Finding the share of Ga replaced by Al at which GaInP2 (P3m1) reaches a set lattice parameter a

For GaInP2 (P3m1) I look for the share of Ga replaced by Al that brings the lattice parameter a to 8.1253 Å, give or take 0.0010 Å, using MACE-MPA-0 in MACE. Runs are possible at 0, 25, 50, 75 and 100 % only, so I have to work with those points.

First run at 100 %: 8.1041 Å. Result of the first run too low, and that run used the extreme setting at its end of the range. So I can only move one way. 50 % gives 8.1285 Å. The results at 50 % and 100 % bracket the target. I try 75 %, in between, and get 8.1211 Å. Search finished with no setting inside the tolerance. 50 % and 75 % sit next to each other and their results enclose 8.1253 Å. The better of the two is 50 %, giving 8.1285 Å. A straight line through both results crosses 8.1253 Å at about 61 %.